Locating the thickness of a film with (100) faces at which Ti2N (rutile) attains a required density of states near the Fermi level

We sought the thickness of a film with (100) faces at which the density of states near the Fermi level of Ti2N (rutile) reaches 1.48 states/eV per atom, within 0.03 states/eV per atom, using PBEsol calculations in VASP 6.6.1. Runs are available at 4.9, 7.4, 9.8 and 12.3 Å and at no other settings.

The first run, at 9.8 Å, gives 1.05 states/eV per atom. This is too low, and since a single run does not indicate which direction to take, a second run was performed at 12.3 Å. It gives 0.88 states/eV per atom. The last step went in the wrong direction, so the next run was made on the other side, at 4.9 Å. It gives 1.50 states/eV per atom. With the target of 1.48 states/eV per atom now matched within the tolerance, the search ends after three runs.